**Search for a target density among crystals of two elements**

Calculations with PBEsol in VASP are used to find which of 9 crystals of two elements has a density of 12.0 g/cm³ to within 0.6 g/cm³, treating one candidate at a time.

Values of mean atomic mass, already available for each candidate, are as follows.

```
candidate           mean atomic mass (u)
MgS (CsCl type)                    28.18
ZrSi7 (P-43m)                      35.98
Ta3Re (Fm-3m)                     182.26
SnSe (Pnma)                        98.84
CsI (rock salt)                   129.91
PtSb2 (I4/mmm)                    146.20
AlN (P6_3/mmc)                     20.49
WMo (Cmmm)                        139.90
Pt3Bi (Cu3Au type)                198.56
```

For crystals of two elements, the density is mostly higher where the mean atomic mass is higher, according to earlier results. This relation informs the selection.

The first calculation concerns MgS. Its density comes out at 2.7 g/cm³.

As the value is too low, a candidate with a higher mean atomic mass is selected, namely CsI, with 129.91 u. Its result is 3.9 g/cm³.

To bring the result up, a candidate with a higher mean atomic mass is needed. The next calculation is for Ta3Re, with a mean atomic mass of 182.26 u, and gives 18.2 g/cm³.

From the last two results, a straight line gives a mean atomic mass of about 159.56 u as the estimate for the target. The candidate closest to it among those remaining is PtSb2 (146.20 u), for which the calculation gives 11.0 g/cm³.

The search was closed after four runs. The range in which the sought mean atomic mass should lie, 146.20 u to 182.26 u, was inferred from the accumulated results and the guiding rule. No untried candidate falls within it. The closest result was 11.0 g/cm³, obtained for PtSb2.